Question: which pressure gives Sr2TiPbO6 (P4/mmm) a density of 6.41 g/cm³, to within 0.01 g/cm³? Runs with SevenNet at the SevenNet-l3i5 level settle it. No setting other than 0, 1.5, 3 and 6 GPa can be run.

The run at 0 GPa comes first and gives 6.27 g/cm³. The current value is too low. Pressure raises the density, so 1.5 GPa is the next choice, and it gives 6.34 g/cm³. A straight line through the last two runs reaches the target near 3.0 GPa. The nearest available setting, 3 GPa, gives 6.41 g/cm³. The result is within tolerance, which ends the search after three runs.